Which of 9 crystals that contain tungsten has a transverse speed of sound of 2.59 km/s, within 0.06 km/s? Calculations with PET-OMat-S in UPET 0.3.1 are run for one candidate at a time. The table below lists the volume per atom for each candidate. These values come from earlier calculations.

```
candidate    structure  volume per atom (Å³)
Ti2W5             Fmmm                  16.2
VCo2WSi2        Pmc2_1                  12.3
Ta4WCN4           P3m1                  10.9
NbVW2Si4Ge4       Pmmm                  14.7
TaWMo2N4          P3m1                  10.4
Ta3Co7W3           R3m                  13.2
WSi            WC type                  14.9
WMoN2           P4/mmm                  10.3
Au7W             Fm-3m                  17.7
```

Earlier results for crystals that contain tungsten show that the volume per atom and the transverse speed of sound mostly move in opposite directions. This trend guides the choice of candidates.

1. First, Ti2W5 is examined. Its transverse speed of sound is 2.29 km/s.
2. The value falls short of the target, so the search moves to a smaller volume per atom. The next candidate, WSi, has 14.9 Å³. It yields 2.56 km/s.

With this result the sought crystal is found. The search is complete.